Calculations with PBEsol, run in FLEUR, were used to find the biaxial strain in the (100) plane that brings the Fermi velocity of TaCoIrRu (Pmmm) to 4.16 ×10⁵ m/s, allowing a deviation of 0.02 ×10⁵ m/s. The crystal structures used here had been relaxed beforehand with r2SCAN. For this question the available runs cover -1.5, -1, -0.5 and 0 % only.

Starting at 0 %, the calculation gives 3.85 ×10⁵ m/s. The opening run sat at the end of the available range and fell short of the target. Only one direction is left to try, so -1 % follows, with a result of 4.04 ×10⁵ m/s.

By a linear estimate from the last two runs, the target should lie near -1.63 %. Using the closest available setting, -1.5 %, gives 4.15 ×10⁵ m/s. With this the result falls inside the tolerance, so no further runs are needed.